The search covers 11 crystals of three elements. The goal is a volume per atom of 23.1 Å³, within 0.4 Å³. Each candidate is calculated in turn with PBE in VASP.

For all candidates the mean atomic mass is known in advance.

| candidate | structure | mean atomic mass (u) |
|---|---|---|
| ScAuTe2 | P4/mmm | 124.28 |
| MgBeSe4 | P2_1/c | 58.20 |
| Lu2In3Fe | P6_3/mmc | 125.04 |
| ZnSnN2 | P-6m2 | 53.03 |
| SnCO4 | Cc | 32.45 |
| ZnCd3O4 | P-6m2 | 58.33 |
| GaInSe2 | P2/m | 85.62 |
| MnNi2Pt | P2/m | 91.85 |
| Tm5Fe9P7 | Amm2 | 74.48 |
| CaMnO3 | I4/mcm | 28.60 |
| HfSn3O8 | P2/m | 55.22 |

For crystals of three elements, earlier results link mean atomic mass and volume per atom. A higher mean atomic mass usually comes with a larger volume per atom. The next candidate is chosen on this basis. MnNi2Pt goes first and gives 12.9 Å³. The result lies below the target. Next is Lu2In3Fe, with a higher mean atomic mass of 125.04 u. It gives 23.2 Å³. This is the crystal sought. The search took two runs.